For BaSnSO2 (P4/mmm), which pressure gives a lattice parameter a of 4.2618 Å, within 0.0060 Å? Each run is a PBE calculation in VASP. The set of possible settings is fixed. It consists of 0, 2.5, 5 and 10 GPa.

Start at 0 GPa. Result: 4.2914 Å.

Because pressure usually shortens the lattice parameters and the current value is too high, the next setting to try is 2.5 GPa. This yields 4.2595 Å. That meets the tolerance, and the search stops after two runs.